The question is simple: for which strain along [100] under uniaxial stress does the volume per atom of Zn3Pt3Sn2 (Pmm2) come to 16.356 Å³, within a margin of 0.006 Å³? Calculations with PBEsol in VASP supply the answer. The calculations can only be run at a fixed set of settings, however: -2, -1, 0, +1 and +2 %.

We begin at -1 %, which yields 16.301 Å³. Because stretching a crystal usually gives it more volume, a value that is too low points towards 0 %. Running that setting yields 16.324 Å³. If the last two results are joined by a straight line, the target lies at about +1.4 %. The nearest setting available, +1 %, gives 16.357 Å³. This falls within the tolerance of the target, and the search ends after three runs.